### Searching crystals of space group Ima2 for a crystal with a given mean nearest-neighbour distance

Among 13 crystals of space group Ima2, we look for a mean nearest-neighbour distance of 2.5690 Å within 0.0400 Å, running PBEsol calculations in VASP 6.6.1 for one candidate at a time.

The table below lists the mean atomic mass of each candidate, which is already known.

```
candidate  mean atomic mass (u)
In2TeSe                     109
GePbB2C                      63
GaAlAs2                      62
GaAlP2                       40
LaZnSn                      108
Ga2TeS                       75
NbCoMo                       83
Ga2PN                        46
TaNbSi                      101
GaAlSb2                      85
GaAlN2                       31
Al3BSbAs3                    55
ZrZnN2                       46
```

Among crystals of space group Ima2, a higher mean atomic mass mostly goes with a larger mean nearest-neighbour distance, according to earlier results. The search uses this to pick candidates.

We start with LaZnSn, which gives 2.8064 Å. Too high. We therefore turn to GaAlSb2, whose mean atomic mass is lower at 85 u, and obtain 2.6546 Å. A linear estimate from the last two results suggests a mean atomic mass of roughly 72 u. The closest remaining candidate is Ga2TeS, with 75 u, whose calculation yielded 2.5849 Å. This is the crystal in question, and the search ends after three runs.